An effective electron mass of 0.109 mₑ, within 0.020 mₑ, is sought among 10 crystals that contain indium, calculating the candidates one by one with r2SCAN in GPAW 26.7.0. Earlier calculations give the minimum direct gap of each candidate, as listed in the table below.

| candidate | structure | minimum direct gap (eV) |
|---|---|---|
| Sr2VInO6 | Fm-3m | 2.042 |
| AlIn2SbP2 | Imm2 | 0.691 |
| YSc4InN6 | Cm | 0.990 |
| AlIn2Sb2P | I-4m2 | 0.647 |
| LaAl2InO6 | R32 | 2.564 |
| In2O3 | P-3m1 | 1.348 |
| Rb2InAgF6 | Fm-3m | 2.281 |
| YSc2InO6 | R3 | 4.358 |
| In2O3 | Pbcn | 1.547 |
| AlGaInN3 | Imm2 | 1.601 |

Earlier results for crystals that contain indium show that those with a larger minimum direct gap mostly have a larger effective electron mass. The choice of candidate follows this rule.

The calculation for LaAl2InO6, taken first, yields 0.377 mₑ. Too high. Moving to a smaller minimum direct gap, the next candidate is Sr2VInO6 (2.042 eV), which gives 2.335 mₑ. Against expectation from the minimum direct gap, the result for Sr2VInO6 lies further from the target. Further candidates follow. Since the result lies above the target, the next candidate should have a smaller minimum direct gap. The choice is AlIn2Sb2P (0.647 eV), giving 0.063 mₑ. A linear estimate from the last two results places the target near a minimum direct gap of 0.675 eV. The closest remaining candidate is AlIn2SbP2 (0.691 eV), which gives 0.098 mₑ. The crystal sought is thus found, its value meeting the target of 0.109 mₑ within the tolerance.